We look among 17 crystals that contain gallium for a minimum direct gap of 3.23 eV, within 0.10 eV. The minimum direct gap is computed for a single candidate at a time, using rSCAN in GPAW 26.7.0.

Past calculations have worked out the mean nearest-neighbour distance for each of these crystals. The table below collects them.

| candidate | mean nearest-neighbour distance (Å) |
|---|---|
| Al5GaAs6 (Pmm2) | 2.4578 |
| Ga3AsP2 (I-4m2) | 2.3921 |
| AlGa5As6 (P3m1) | 2.4577 |
| GaP (wurtzite) | 2.3693 |
| GaAlAs2 (P3m1) | 2.4567 |
| Al2GaInN4 (P3m1) | 1.9278 |
| ScGa3N4 (Pm-3m) | 2.1518 |
| GaBP2 (P-4m2) | 2.1183 |
| GaN (wurtzite) | 1.9638 |
| GaCuS2 (I-42d) | 2.2983 |
| GaIn2AsP2 (P3m1) | 2.4802 |
| Ga4As3P (P-43m) | 2.4174 |
| Ga2AsP (Cm) | 2.3940 |
| GaAlN2 (R3m) | 1.9053 |
| YGaO3 (cubic perovskite) | 2.0689 |
| GaCuSe2 (I-42d) | 2.4171 |
| LuGaO3 (cubic perovskite) | 2.0592 |

For crystals that contain gallium, earlier results point one way. When the mean nearest-neighbour distance is larger, the minimum direct gap is mostly smaller. That helps decide which candidate to try. We start with ScGa3N4. The result is 0.42 eV. To bring the value up, we need a smaller mean nearest-neighbour distance. GaAlN2 has 1.9053 Å and gives 3.23 eV. That matches the target of 3.23 eV. The search ends here, after two runs.